# Crystals that contain cobalt with a target maximum zone-centre phonon frequency without LO shift: a computational search

We search 13 crystals that contain cobalt for a maximum zone-centre phonon frequency without LO shift of 201.7 cm⁻¹, allowing a tolerance of 8.0 cm⁻¹. Each candidate is treated individually with MACE 0.3.16 at the MACE-MPA-0 level. The mean atomic mass of each candidate, already known, is listed below.

```
candidate           mean atomic mass (u)
CoNiC2 (P4/mmm)                       35
MnCoNi6 (C2/m)                        58
CoPb2N2 (I4/mmm)                     100
Co2Cu (I4/mmm)                        60
MnCoPd6 (P4/mmm)                      94
CoPd5 (C2/m)                          99
VAlCo2 (P4/mmm)                       49
CoAg2Bi (Heusler)                    121
Co2NiSn (Heusler)                     74
V3Co2RuSi3 (Imm2)                     51
Co3Ni3Pd2 (Pm)                        71
FeCo2Ni2 (C2/m)                       58
Co2Ni2IrSi10 (R3m)                    47
```

The choice of the next candidate is informed by earlier results for crystals that contain cobalt, in which the maximum zone-centre phonon frequency without LO shift tends to be lower where the mean atomic mass is higher.

The search starts with VAlCo2, which gives 365.3 cm⁻¹.

With the result too high, MnCoPd6 is selected for its higher mean atomic mass (94 u). Its calculated value is 201.3 cm⁻¹.

The calculated value for MnCoPd6, 201.3 cm⁻¹, fulfils the target of 201.7 cm⁻¹, ending the search after two runs.